For BaSn2PbO6 (P4/mmm), the mean nearest-neighbour distance depends on the strain along [001] under uniaxial stress. Runs with r2SCAN in VASP find the strain along [001] under uniaxial stress that gives 2.215 Å, within 0.001 Å. The choice of setting is limited to -0.5, 0, +0.5 and +1 %.

At 0 %, the first run gives 2.219 Å. The value is too high. We know that stretching a crystal usually moves its atoms apart. So we move to -0.5 %. The result is 2.215 Å. The result is close enough to the target. No further run is needed.